Candidates among crystals that contain gallium for a set minimum direct gap

Among 13 crystals that contain gallium, we look for one with a minimum direct gap of 2.0 eV ± 0.1 eV. Candidates are calculated one by one with PBE in SIESTA.

Each candidate's formation energy is already available from earlier calculations, as shown here.

```
candidate     structure  formation energy (eV/atom)
Ga2PCl           Pmn2_1                      -0.446
GaHO2            Pmn2_1                      -1.544
Al5GaN6            P3m1                      -1.374
GaAlN2            P-6m2                      -0.846
Al2GaInN4            Pm                      -0.884
Y5GaN6             P3m1                      -1.515
LaGaIn2O6            R3                      -2.059
AlGaInAs3            Cm                      -0.364
AlGa5N6              Cm                      -0.747
Al3GaSb3As           Cm                      -0.234
GaAs        zinc blende                      -0.362
AlGaCu2S4           I-4                      -0.710
Y2Sc3Ga2N7         Imm2                      -1.435
```

Earlier results for crystals that contain gallium show that those with a higher formation energy mostly have a smaller minimum direct gap. This guides the choice.

We begin with Y5GaN6. Its minimum direct gap comes out as 0.9 eV. The last result is below the target, so LaGaIn2O6 follows, whose formation energy of -2.059 eV/atom is lower. It yields 2.0 eV. The result meets the target, so this crystal ends the search.